## Search over biaxial strain in the (001) plane for a set density in Ba2TiSnO6 (P4/mmm)

Aim: find the biaxial strain in the (001) plane at which Ba2TiSnO6 (P4/mmm) has a density of 6.0 g/cm³, within 0.1 g/cm³. The runs use PET-OMat-S in UPET. Worth bearing in mind that runs are limited to 0, +1.5, +3 and +4.5 %.

The first run, at 0 %, gives 6.4 g/cm³. Because stretching a crystal usually lowers its density, and the current value is too high, +1.5 % is the setting to try next. It gives 6.3 g/cm³. The last step went the right way but not far enough, so the next run is at +3 %, further on. It gives 6.2 g/cm³. Going the right way, though not yet far enough. At +4.5 % the result is 6.0 g/cm³. Inside the tolerance, so no further runs are needed. Four runs in all.